Calculations with VASP at the G0W0@r2SCAN level were carried out candidate by candidate to find which of 12 crystals that contain indium has a band gap of 0.41 eV within 0.10 eV. The crystal structures used in these calculations had previously been relaxed at the r2SCAN level.

The previously known mean atomic masses of the candidates are collected in the following table.

```
candidate   structure  mean atomic mass (u)
KInP2S7            C2                 40.03
AlIn2AsP2          Cm                 65.58
Sc2GaInN4        C2/m                 41.31
In6BSb7            R3                110.86
AlGaIn2P4         R3m                 56.28
In3As2P         I-4m2                 87.55
AlGaIn2N4         R3m                 47.80
YSc2In2N5        R-3m                 47.85
MgGaInO4          R3m                 38.98
Sc2In2BN5         R3m                 40.04
In3SbP2         I-4m2                 88.03
Sc2GaIn2N5        R3m                 45.93
```

Since earlier results for crystals that contain indium show that a higher mean atomic mass mostly goes with a smaller band gap, the candidates are chosen with this in mind. For the first candidate, YSc2In2N5, the calculation gives 1.51 eV. Being too high, this led us to a candidate with a higher mean atomic mass, namely AlIn2AsP2 (65.58 u), for which the calculation gives 1.78 eV. Contrary to the rule of thumb, the result for AlIn2AsP2 moved away from the target, which shows that the mean atomic mass alone does not determine the outcome. With the result above the target, we turned to In3SbP2, whose mean atomic mass of 88.03 u is higher, and found 0.52 eV. As the result is too high, In6BSb7 was taken next because of its higher mean atomic mass, 110.86 u, and it gives 0.38 eV. The search therefore ends with this crystal, which is the one that was sought.